**Tuning the density of BaSrRuO4 (I4mm) by biaxial strain in the (001) plane**

The task is to find the biaxial strain in the (001) plane at which the density of BaSrRuO4 (I4mm) reaches 6.42 g/cm³, within 0.02 g/cm³. This is determined by calculations with PBEsol in VASP. Calculations are available only at the following settings: -1, 0, +1 and +2 %.

The search starts at 0 %, with a result of 6.53 g/cm³.

So far the value is too high. It is known that stretching a crystal usually lowers its density. The next setting is therefore +1 %, which gives 6.45 g/cm³.

The target has not yet been reached in this direction, and +2 % is tried next. The result is 6.36 g/cm³.

No setting satisfies the tolerance. The neighbouring settings +1 % and +2 % bracket the target of 6.42 g/cm³, and of these +1 % comes closest, with 6.45 g/cm³. Interpolating linearly between them places 6.42 g/cm³ at about +1.3 %.